We want the share of Zn replaced by Mg at which ZnO (rock salt) has a maximum zone-centre vibration frequency of 494.7 cm⁻¹. A deviation of up to 4.0 cm⁻¹ is acceptable. The calculations use r2SCAN in the unnamed plane-wave code. Runs are available only at 0, 25, 50, 75 and 100 %.

The first run, at 50 %, gives 515.2 cm⁻¹.
Too high so far. We cannot yet tell which way to move. The second run, at 75 %, yields 535.1 cm⁻¹.
Draw a straight line through the last two results. It meets the target near 24 %. We run the nearest setting, 25 %, and get 492.3 cm⁻¹.
The result is close enough to 494.7 cm⁻¹. The search is complete after three runs.

The runs above are summarized in the table below. They appear in the order in which they were made.

```
share replaced (%),max. vibration at Γ (cm⁻¹)
50,515.2
75,535.1
25,492.3
```